Finding a crystal with a target band gap among crystals that contain bismuth

This section identifies a crystal among 12 crystals that contain bismuth whose band gap equals 2.3 eV within 0.1 eV. Each candidate is calculated in turn with HSE06@PBE in GPAW. A preceding relaxation with r2SCAN+rVV10 provides the crystal structures used here. The table below lists the mean atomic mass, which we know in advance for all candidates.

```
candidate,structure,mean atomic mass (u)
NbSn2BiO6,R3,64
Ge2BiSb3Te8,Pm,124
SnBiSbTe4,C2/m,137
TaSn2BiO6,Pmm2,72
GeBi3SbS7,P3m1,87
GeBi3SbSe7,P3m1,115
NbPb2BiO6,Pmm2,81
GeSnBi4Te8,C2/m,146
Pb4Bi4Te5Se5,Pm,150
Ge2Bi2Se5,P-3m1,106
Ge2Bi2Te5,P-3m1,133
GeBiSbTe4,C2/m,131
```

The choice of candidates follows a trend seen in earlier results for crystals that contain bismuth. In these, a higher mean atomic mass usually comes with a smaller band gap.

Ge2Bi2Te5 comes first, with a calculated band gap of 1.0 eV.

To bring the value up, we move to GeBi3SbS7, which has a lower mean atomic mass (87 u). Its result is 1.1 eV.

The value falls short of the target. We therefore choose TaSn2BiO6, whose mean atomic mass is lower at 72 u, and obtain 2.5 eV.

A straight line through the last two results puts the target at a mean atomic mass of about 74 u. Of the remaining candidates, NbPb2BiO6 comes closest (81 u) and gives 2.3 eV.

The crystal thus meets the target of 2.3 eV, and no further candidate is needed.